Screening crystals that contain silicon by band gap

Goal: a band gap of 1.0 eV, within 0.1 eV, among 10 crystals that contain silicon. Method: vdW-DF in SIESTA, applied to one candidate after another. The geometries come from an earlier relaxation with PBEsol.

Each candidate's mean atomic mass is known in advance, as follows:

```
candidate,structure,mean atomic mass (u)
Nb3Ir4WSi4,Pm,111.98
Hf3PtSi4,Pm,105.36
Mg2SiGeN4,Pc,25.67
Si3GeC2,I-4m2,30.15
SiGeO4,P2_1,27.45
Nb3Pt4WSi4,Pm,112.93
SiC,R3m,20.05
Hf2Si3GeN8,Pm,44.71
BaAlSiH,P3m1,48.35
ZnSiN2,P3m1,30.37
```

The trend holds within crystals that contain silicon. Earlier results link a higher mean atomic mass to a smaller band gap in most cases. So the mean atomic mass guides the choice.

1. The first candidate is Nb3Pt4WSi4. Its band gap comes out as 0.0 eV.
2. Too low. The next choice is Hf3PtSi4, whose mean atomic mass is lower, at 105.36 u. Its result is 0.0 eV.
3. We are below the target. We pick a crystal with a lower mean atomic mass. That is BaAlSiH, with 48.35 u, and it gives 0.8 eV.
4. Drawing a straight line through the last two results gives about 34.10 u for the mean atomic mass. Of those left, ZnSiN2 (30.37 u) is nearest: 1.0 eV.

This is the crystal we wanted. No further candidates are needed.